Which of 12 crystals of space group C2/m has a formation energy of -0.2619 eV/atom, within 0.0500 eV/atom? To answer this, the formation energy of one candidate after another is calculated with PET-OMat-S in UPET. The table below gives the mean nearest-neighbour distance of each candidate, taken from earlier calculations.

| candidate | mean nearest-neighbour distance (Å) |
|---|---|
| AlCuAg | 2.61 |
| Nb3CN2 | 2.20 |
| SiGe4 | 2.44 |
| AlAg | 2.65 |
| Ti5CN4 | 2.12 |
| Zr2TaMoC4 | 2.25 |
| TiAl6W | 2.70 |
| GaIn | 3.04 |
| YScInN3 | 2.27 |
| Co3IrSi8 | 2.33 |
| CoGe | 2.40 |
| In2Ag2Au3Bi3 | 2.87 |

Among crystals of space group C2/m, a larger mean nearest-neighbour distance has mostly gone together with a higher formation energy in earlier results, and the search uses this as a guide.

Starting with AlCuAg, we obtain -0.0600 eV/atom.

To bring the value down toward the target, we move to a smaller mean nearest-neighbour distance with SiGe4, whose mean nearest-neighbour distance is 2.44 Å. Its result is 0.0120 eV/atom.

The result for SiGe4 moved away from the target, contrary to the rule of thumb, so the mean nearest-neighbour distance is evidently not all that counts. The search continues. As the result exceeds the target, we turn to a crystal with a smaller mean nearest-neighbour distance, namely Co3IrSi8 (2.33 Å), which yields -0.4412 eV/atom.

A straight line through the last two results puts the target at a mean nearest-neighbour distance of about 2.37 Å. Of the candidates left, CoGe (2.40 Å) comes nearest, and it gave -0.2171 eV/atom.

This is the crystal the search was looking for, so no further candidates need to be checked.